Which of 12 crystals that contain gallium has a mean nearest-neighbour distance of 2.70 Å, within 0.03 Å? The search answers this by calculating one candidate at a time with PET-OMat-S in UPET. For every candidate, the mean atomic mass is already known. It is given in the table below.

```
candidate             mean atomic mass (u)
AlGa3In2P6 (Pm)                       54.3
Ga2Au (antifluorite)                 112.1
GaB3SbP3 (R3m)                        39.6
Al2GaBN4 (Aem2)                       23.8
GaInCu2S4 (I-4)                       55.0
TaGaAs (C2)                          108.5
GaAgBrN (R3m)                         67.9
HfNbGa4 (Pmmm)                        91.7
AlGaCO (P3m1)                         31.2
AlGa2Sb3 (I-4m2)                      88.6
AlGa2Sb2N (P3m1)                      70.7
Al2Ga3Sb3As2 (Cm)                     77.8
```

The choice of candidates is guided by earlier results. For crystals that contain gallium, those with a higher mean atomic mass mostly have a larger mean nearest-neighbour distance.

The search starts with Al2Ga3Sb3As2. The result is 2.56 Å.

The target is higher than this. A higher mean atomic mass is needed. HfNbGa4, with 91.7 u, yields 2.65 Å.

The last two results define a straight line. It reaches the target at a mean atomic mass of about 99.4 u. TaGaAs is nearest among those left, at 108.5 u, and it gives 2.64 Å.

TaGaAs does not follow the rule of thumb. Its result lies further from the target. Clearly the mean atomic mass is not the whole story, and the search continues. To bring the value up, the next choice has a higher mean atomic mass: Ga2Au, at 112.1 u, giving 2.68 Å.

The target of 2.70 Å is reached within the tolerance. This crystal is the answer, found after four runs.